# Which of the crystals of three elements has the effective hole mass I was after

I searched 11 crystals of three elements for an effective hole mass of 1.2 mₑ, with a tolerance of 0.1 mₑ, calculating one candidate at a time with PBEsol in GPAW. Earlier calculations give the band gap of each candidate, listed in the table below.

```
candidate,band gap (eV)
Sr3SeO2 (P-3m1),1.54
RbK5Br6 (C2/m),4.33
CaMgO4 (P2_1/c),3.48
Li3SbSe3 (R-3),1.65
CdPb2S3 (Immm),0.37
Al3AsP2 (Cc),1.38
KNaTe (P4/nmm),1.99
LiPSe2 (Cc),0.53
AlGa5P6 (Cm),1.52
YAgS2 (P-42_1m),1.22
Mg4As2Se (P-6m2),0.55
```

Among crystals of three elements, a larger band gap has mostly gone with a larger effective hole mass in earlier results. I relied on that when picking candidates.

I began with CaMgO4. Its effective hole mass comes out at 2.0 mₑ.

With the value too high, the next candidate is Li3SbSe3, with a smaller band gap (1.65 eV). It yields 1.1 mₑ.

That matches 1.2 mₑ, so this is the crystal I was after, found in two runs.